**Search for a target surface energy among films with (10-10) faces**

The question is which of 17 films with (10-10) faces has a surface energy of 2.35 J/m², within 0.09 J/m². The surface energy is calculated for one candidate at a time with PBE in Quantum ESPRESSO. The mean nearest-neighbour distance of each candidate is known from earlier calculations and is listed below.

```json
[
  {"candidate": "Hf3CN2(10-10)", "crystal structure": "P-3m1", "film": "11.2 Å", "mean nearest-neighbour distance (Å)": 2.18},
  {"candidate": "NiBi(10-10)", "crystal structure": "NiAs type", "film": "14.5 Å", "mean nearest-neighbour distance (Å)": 2.65},
  {"candidate": "HfGaRh(10-10)", "crystal structure": "P-62m", "film": "18.8 Å", "mean nearest-neighbour distance (Å)": 2.65},
  {"candidate": "Al2Cu(10-10)", "crystal structure": "CdI2 type", "film": "12.5 Å", "mean nearest-neighbour distance (Å)": 2.51},
  {"candidate": "In3Ag2(10-10)", "crystal structure": "P-3m1", "film": "4.1 Å", "mean nearest-neighbour distance (Å)": 2.92},
  {"candidate": "PtPb(10-10)", "crystal structure": "NiAs type", "film": "11.4 Å", "mean nearest-neighbour distance (Å)": 2.80},
  {"candidate": "YAlPd(10-10)", "crystal structure": "P-62m", "film": "12.4 Å", "mean nearest-neighbour distance (Å)": 2.74},
  {"candidate": "Al(10-10)", "crystal structure": "P6_3/mmc", "film": "4.9 Å", "mean nearest-neighbour distance (Å)": 2.76},
  {"candidate": "Hf2CO(10-10)", "crystal structure": "R-3m", "film": "3.8 Å", "mean nearest-neighbour distance (Å)": 2.16},
  {"candidate": "TaW2N3(10-10)", "crystal structure": "P-62c", "film": "4.3 Å", "mean nearest-neighbour distance (Å)": 2.12},
  {"candidate": "HfN(10-10)", "crystal structure": "NiAs type", "film": "5.5 Å", "mean nearest-neighbour distance (Å)": 2.18},
  {"candidate": "InAs(10-10)", "crystal structure": "wurtzite", "film": "11.3 Å", "mean nearest-neighbour distance (Å)": 2.65},
  {"candidate": "NiCu2Ag(10-10)", "crystal structure": "P-3m1", "film": "9.2 Å", "mean nearest-neighbour distance (Å)": 2.51},
  {"candidate": "AlN(10-10)", "crystal structure": "wurtzite", "film": "10.9 Å", "mean nearest-neighbour distance (Å)": 1.85},
  {"candidate": "TaW2(10-10)", "crystal structure": "P-3m1", "film": "3.9 Å", "mean nearest-neighbour distance (Å)": 2.51},
  {"candidate": "K3I2Br(10-10)", "crystal structure": "P-3m1", "film": "8.6 Å", "mean nearest-neighbour distance (Å)": 3.30},
  {"candidate": "NiTe2(10-10)", "crystal structure": "CdI2 type", "film": "13.3 Å", "mean nearest-neighbour distance (Å)": 2.56}
]
```

Earlier results for films with (10-10) faces show that those with a larger mean nearest-neighbour distance mostly have a lower surface energy. This guides the choice of candidates.

1. Beginning with Hf2CO(10-10), the calculation yields a surface energy of 2.17 J/m².
2. The result lies below the target. Moving to a smaller mean nearest-neighbour distance, the next candidate is TaW2N3(10-10) (2.12 Å), which gives 2.35 J/m².

This lies within the tolerance, and the crystal is accordingly the one being looked for.